# Tuning the density of VPt (Pmma) by pressure

Objective: find the pressure at which the density of VPt (Pmma) reaches 14.983 g/cm³ within 0.030 g/cm³. Each run is a PET-OMAD-S calculation in UPET 0.3.1. Runs are available only at the following settings: 0, 2.5, 5 and 10 GPa.

Run 1, at 5 GPa: 15.135 g/cm³.

Because pressure raises the density, and the value obtained so far is too high, the search moves to 2.5 GPa. This run gives 14.992 g/cm³.

This meets the target within the tolerance, which concludes the search.